The task is to find the pressure at which Cu5W (P6_322) has a lattice parameter c of 8.579 Å, to within 0.010 Å. Calculations with PBE, run in VASP, are used for this. Runs can be carried out at 0, 3, 6, 9 and 12 GPa, and at no other setting.

A first calculation at 0 GPa gives 8.682 Å. So far the value is too high. It is known that pressure usually shortens the lattice parameters. The search therefore moves to 6 GPa, with the result 8.575 Å. This agrees with the target of 8.579 Å to within the tolerance, which ends the search after two runs. By interpolation between the runs, the exact target of 8.579 Å would lie at about 5.78 GPa.